The question was which of 10 crystals of space group Pmm2 that contain arsenic had a Young's modulus of 82.89 GPa, within 2.00 GPa. We calculated the Young's modulus one candidate at a time, with PET-OMat-S in UPET 0.3.1. From earlier calculations we already had the mean nearest-neighbour distance of each candidate, listed below.

```
candidate     mean nearest-neighbour distance (Å)
Al3InSbAsP2                                2.4749
Al4As3P                                    2.4361
Al8As7P                                    2.4576
AlGa3SbAsP2                                2.4542
InTlAsP                                    2.6374
Ga4In4Sb5As3                               2.6645
Na4Cr4As3P                                 2.6392
Ga2In2As3P                                 2.5213
AlTlAsP                                    2.4921
GaTlAsP                                    2.5065
```

The choice was guided by earlier results for crystals of space group Pmm2 that contain arsenic, where those with a larger mean nearest-neighbour distance mostly had a lower Young's modulus.

Our first calculation was for GaTlAsP and gave a Young's modulus of 71.83 GPa.

That was too low, so the next crystal had a smaller mean nearest-neighbour distance. It was AlGa3SbAsP2, with 2.4542 Å, and it gave 96.63 GPa.

Joining the last two results with a straight line, we put the target at a mean nearest-neighbour distance of roughly 2.4832 Å. We took Al3InSbAsP2, the closest one left at 2.4749 Å, and got 86.83 GPa.

Going by a straight line through the two latest results, we wanted a mean nearest-neighbour distance near 2.4832 Å. That pointed to AlTlAsP, with 2.4921 Å, which gave 75.41 GPa.

The search came up empty. What we had computed, together with the rule behind the search, put the wanted mean nearest-neighbour distance between 2.4749 Å and 2.4921 Å. When we went through the candidates not yet tried, none of them had a mean nearest-neighbour distance in that interval. Our closest result was 86.83 GPa, for Al3InSbAsP2.